### Finding the thickness of a film with (11-20) faces that gives Ti (P6/mmm) a chosen density of states near the Fermi level

Using GPAW with PBEsol, we search for the thickness of a film with (11-20) faces at which Ti (P6/mmm) reaches a density of states near the Fermi level of 1.441 states/eV per atom, within 0.040 states/eV per atom. Calculations are available only at the following settings: 4.5, 6.8, 9 and 11.3 Å.

At 9 Å, the first calculation gives 1.523 states/eV per atom. The result is too high, but one run says nothing about the direction. A second run at 11.3 Å gives 1.424 states/eV per atom. This is within the tolerance of the target, so the search ends here.